### Search of crystals of space group I-42m for a wanted lattice parameter a

Which of these 15 crystals of space group I-42m has a lattice parameter a of 5.6480 Å, give or take 0.0400 Å? One candidate at a time, PBE0 calculations in VASP 6.6.1 answer that. Already known for every crystal is the mean atomic mass, given in the table below.

```
candidate   mean atomic mass (u)
AlCd2AuTe4                119.90
LiMg2AlSe4                 49.80
Cu2HgSnTe4                119.60
NaAlCd2Te4                 98.15
NaMg2AlSe4                 51.81
Mg2AlCuS4                  33.42
Cu2HgGeTe4                113.84
Mg2ScCuS4                  35.67
AlCd2AgTe4                108.76
LiMg2GaS4                  31.69
AlCd2CuTe4                103.22
Mg2InCuS4                  44.40
Ga4GeSb2Se                 84.25
LiAlCd2Te4                 96.14
In4GeSb2Se                106.80
```

Going by earlier results for crystals of space group I-42m, those with a higher mean atomic mass mostly have a larger lattice parameter a. This guides which one to try.

1. The first candidate is NaAlCd2Te4, and its lattice parameter a comes out as 6.7590 Å.
2. That is too high, so a crystal with a lower mean atomic mass comes next: LiMg2GaS4, whose mean atomic mass is 31.69 u. It gives 5.6385 Å.

With that, the search is over, since this crystal meets the target within tolerance.